Searching crystals that contain carbon for a chosen minimum direct gap

This search goes through 12 crystals that contain carbon, calculating one minimum direct gap at a time with LDA in GPAW 26.7.0, until one comes within 0.1 eV of 2.3 eV. Before these calculations, the structures had been relaxed with another method, HSE06. For every candidate, the mean atomic mass is already known. It is given in the following table.

| candidate | mean atomic mass (u) |
|---|---|
| ZnCN2 (R-3m) | 26 |
| SrCN2 (R-3m) | 32 |
| SiC (P6_3mc) | 20 |
| SiC (P3m1) | 20 |
| CuCSN (P6_3mc) | 30 |
| Li2CO3 (P6_3/mcm) | 12 |
| Mg2C3 (Pnnm) | 17 |
| SiC2N4 (Pn-3m) | 15 |
| CdCN2 (R-3m) | 38 |
| MgCN2 (R-3m) | 16 |
| SiC (zinc blende) | 20 |
| K2CO3 (P6_3/mcm) | 23 |

Among crystals that contain carbon, earlier results suggest that the minimum direct gap is mostly smaller when the mean atomic mass is higher. The search makes use of this trend.

The search starts with K2CO3, which gives 3.9 eV.

That is too high. Moving to a higher mean atomic mass, we take SrCN2, whose mean atomic mass is 32 u. Its result is 3.9 eV.

Too high. The next choice is CdCN2, with a higher mean atomic mass of 38 u, and it yields 2.3 eV.

This crystal is the one we were looking for, so the search ends after three runs.